To find the biaxial strain in the (0001) plane that gives B2AsP (P3m1) a density of 3.936 g/cm³ (within 0.020 g/cm³), I ran UPET 0.3.1 with PET-OMat-S at several settings. We can only run it at -2.4, -1.2, 0, +1.2 and +2.4 %.

I started at 0 %. That gave 4.112 g/cm³. The value is too high. From physics, stretching a crystal usually lowers its density. So the next run uses +2.4 %. The result is 3.934 g/cm³. This lies within the tolerance of the target. The search took two runs. Between the runs, an interpolation puts exactly 3.936 g/cm³ near +2.37 %.